At which biaxial strain in the (100) plane does YFe2B2 (I4/mmm) reach a density of 6.16 g/cm³, within 0.02 g/cm³? PBE calculations in VASP 6.6.1 answer this. Runs are possible only at -4.5, -3, -1.5 and 0 %.

At 0 %: 6.01 g/cm³.
The value is too low. Since stretching a crystal usually lowers its density, the next setting is -3 %, which gives 6.30 g/cm³.
Drawing a straight line through the last two results gives roughly -1.6 %. The closest setting, -1.5 %, yields 6.15 g/cm³.
This matches 6.16 g/cm³ within the tolerance. The search ends after three runs.